The strain along [110] under uniaxial stress is sought at which ZnPtTeSe (P4/mmm) has a density of 9.58 g/cm³, with a tolerance of 0.01 g/cm³. Calculations with PET-MAD-S 1.6 in UPET decide the question. Only the settings -2.4, -1.2, 0, +1.2 and +2.4 % can be computed.

The first run, at +2.4 %, gives 9.34 g/cm³.

The current result is too low, and stretching a crystal usually lowers its density. The search therefore moves to 0 %. Result: 9.46 g/cm³.

A straight line through the two most recent runs puts the target at roughly -2.4 %. The next run uses -2.4 %, the closest possible setting, and yields 9.58 g/cm³.

The deviation from 9.58 g/cm³ is within the tolerance. The search is complete after three runs.